### On the biaxial strain in the (100) plane needed for a given in-plane stress in FeCo (Amm2)

At which biaxial strain in the (100) plane does the in-plane stress of FeCo (Amm2) reach 9.480 GPa, within 1.000 GPa? Calculations with PBEsol in VASP 6.6.1 answer this. Runs could be performed at -2.4, -1.2, +1.2 and +2.4 % and at no other settings.

The search begins at −1.2 %, which gives −5.346 GPa. The value so far was too low. Since more stretching needs more tensile stress, the next run moved to +1.2 %, which gave 4.746 GPa. A straight line through the last two runs reaches the target at about +2.3 %. The nearest available setting is +2.4 %, which gives 8.784 GPa. The result falls within the tolerance, which concluded the search.